Calculations with PBEsol in VASP 6.6.1 serve to determine the biaxial strain in the (001) plane at which BaFeO3 (cubic perovskite) reaches an in-plane stress of −1.33 GPa, within 0.30 GPa. The accessible settings are limited to -1, -0.5, +0.5 and +1 %, and no intermediate values can be run.

Starting at +1 %, the result is 2.71 GPa. Because more stretching needs more tensile stress, a value that is too high indicates which side to search next. The choice is +0.5 %, giving 1.40 GPa. From a linear estimate through the last two runs, the target lies near −0.54 %. The run at −0.5 %, the closest available, gives −1.49 GPa. Here the result falls within the tolerance, which concludes the search.